Target for NaRuO2 (R-3m): a minimum optical phonon frequency of 180.01 cm⁻¹, within 0.80 cm⁻¹. I vary the strain along [0001] under uniaxial stress and calculate each setting with PBE in VASP. My calculations are restricted to -4.5, -3, -1.5 and 0 %, so the answer has to come from those runs.

At 0 % the first run gives 172.29 cm⁻¹. Result of the first run too low, and that run used the extreme setting at its end of the range. So I can only move one way. −3 % gives 182.32 cm⁻¹.

Since the target falls between −3 % and 0 %, the next run is at −1.5 %, which gives 178.38 cm⁻¹. No setting reaches 180.01 cm⁻¹ within the tolerance. The neighbouring settings −3 % and −1.5 % give results on either side of it, but neither is close enough. The closest is −1.5 %, at 178.38 cm⁻¹. A straight line between the two results reaches 180.01 cm⁻¹ at about −2.1 %.